### Screening crystals that contain hafnium for a chosen Debye temperature

Among 10 crystals that contain hafnium, one with a Debye temperature of 337.2 K, within 10.0 K, is sought. Candidates are calculated one at a time with optB88-vdW in CP2K 2026.2. Earlier calculations supply the volume per atom of the candidates, which the table below collects.

| candidate | structure | volume per atom (Å³) |
|---|---|---|
| HfSiGe | Fdd2 | 17.4 |
| Hf2CN4 | P-3m1 | 12.3 |
| ZrHfCN | P3m1 | 12.3 |
| HfC | rock salt | 12.5 |
| HfZn | CsCl type | 18.0 |
| HfTiC2 | P4/mmm | 11.5 |
| HfGeN2 | R-3m | 13.0 |
| HfRu | CsCl type | 16.9 |
| HfPbO3 | cubic perovskite | 14.1 |
| HfVN2 | P-6m2 | 10.2 |

For crystals that contain hafnium, earlier results show that a larger volume per atom mostly goes with a lower Debye temperature, and this guides the choice.

Starting with HfZn, the result is 255.4 K. Since the result is too low, HfRu is taken next, with its smaller volume per atom of 16.9 Å³. It gives 343.7 K. The crystal sought is thus found, its value meeting the target of 337.2 K within the tolerance.